Search over biaxial strain in the (001) plane for a target volume per atom in GeSn (zinc blende)

Calculations with PBE in GPAW 26.7.0 determine at which biaxial strain in the (001) plane the volume per atom of GeSn (zinc blende) comes to 29.38 Å³ within 0.05 Å³. The available settings are limited to -1.6, -0.8, 0, +0.8 and +1.6 %.

The first run, at 0 %, gives 29.91 Å³. So far the result is too high. From physics, stretching a crystal usually gives it more volume. This points to −0.8 %, and the run gives 29.64 Å³.

A straight line through the last two runs reaches the target at about −1.57 %. The nearest available setting is −1.6 %, which gives 29.37 Å³. At −1.6 %, the value of 29.37 Å³ lies within the tolerance, so the search stops here after three runs.

We summarize all of these runs in the table below, listed in the order in which they ran.

```
strain (%),volume per atom (Å³)
0,29.91
-0.8,29.64
-1.6,29.37
```